The question for TiAl (P4/mmm) is this: at which pressure does its maximum zone-centre phonon frequency without LO shift come to 320.3 cm⁻¹, within 2.0 cm⁻¹? Calculations with PET-OMAD-S in UPET 0.3.1 will tell us. Here the choice is limited: a run can be performed at 0, 3, 6 and 9 GPa, and at no other setting.

Starting at 0 GPa, we obtain 304.1 cm⁻¹. A value that is too low at an end of the range tells us which way to go, since settings exist on one side only. The next step is 6 GPa, and this run gives 337.7 cm⁻¹. A linear estimate from the last two runs places the target near 2.9 GPa. The nearest setting we can use is 3 GPa, and there the calculation gives 321.5 cm⁻¹. That falls within the tolerance, so no further runs are needed, and the search is complete after three runs.